Finding the biaxial strain in the (001) plane at which MnFeCo2Ni (Fmm2) reaches a wanted net spin moment per atom

We look for the biaxial strain in the (001) plane at which MnFeCo2Ni (Fmm2) has a net spin moment per atom of 1.438 μB (to within 0.005 μB), using PBEsol in VASP 6.6.1. Runs can be performed at -2.4, -1.2, 0, +1.2 and +2.4 %, but not at any intermediate setting.

Our first run is at 0 % and gives 1.461 μB.
That is above the target. A second run, at -2.4 %, gives 1.408 μB and shows the direction.
The last two runs suggest, on a straight line, a setting of about -1.0 %. We use -1.2 % and get 1.436 μB.
This matches the target of 1.438 μB within the tolerance, so the search ends.